At which biaxial strain in the (100) plane does the mean nearest-neighbour distance of Ti3GeO8 (Cm) reach 1.916 Å, to within 0.002 Å? We answer this with PBEsol calculations in VASP. We can run the calculations at -3, -1.5, 0, +1.5 and +3 %, and at no other settings.

Our first run is at −3 %. It yields 1.875 Å. Our value is too low. It is known that stretching a crystal usually moves its atoms apart. Following that, we try −1.5 % and obtain 1.892 Å.

From the last two runs, a linear estimate places the target at about +0.6 %. At 0 %, the nearest available setting, we obtain 1.905 Å. A straight line through the last two runs reaches the target at about +1.3 %. The nearest available setting is +1.5 %, which gives 1.916 Å. The result lies within the tolerance, and the search is done after four runs.